Looking through films that contain sulfur for a crystal with a given ionisation energy

Which of 12 films that contain sulfur has an ionisation energy of 5.760 eV, within 0.070 eV? We calculate the ionisation energy one candidate at a time with PBEsol in Quantum ESPRESSO.

Earlier work has given us the mean nearest-neighbour distance for all candidates, shown in the following table.

```
candidate	crystal structure	film	mean nearest-neighbour distance (Å)
Zn3Se2S(100)	Cmc2_1	11.7 Å	2.34
ZnS(11-20)	R3m	3.8 Å	2.24
HgS(10-10)	wurtzite	14.4 Å	2.50
InAgSeS(11-20)	R3m	7.7 Å	2.49
Cd5Se2S3(11-20)	R3m	6.3 Å	2.50
YPbPS(110)	P4/mmm	5.7 Å	2.72
SrCu2S2(101)	I4/mmm	10.7 Å	2.43
Zr2HfS6(10-10)	P-3m1	8.1 Å	2.44
Ge5Te2Se2S(11-20)	R3m	4.0 Å	2.57
Cs2S3(100)	Cmc2_1	15.1 Å	2.60
Ag2GeS3(010)	Cmc2_1	6.9 Å	2.27
Cd2SeS(11-20)	P3m1	8.4 Å	2.51
```

For films that contain sulfur, earlier results suggest a simple guide: a larger mean nearest-neighbour distance usually comes with a lower ionisation energy. First up is ZnS(11-20). Its ionisation energy is 6.154 eV. We need to come down, so we try a larger mean nearest-neighbour distance: Ag2GeS3(010) at 2.27 Å, which gives 5.707 eV. That meets the target of 5.760 eV, and this crystal is the one we were after.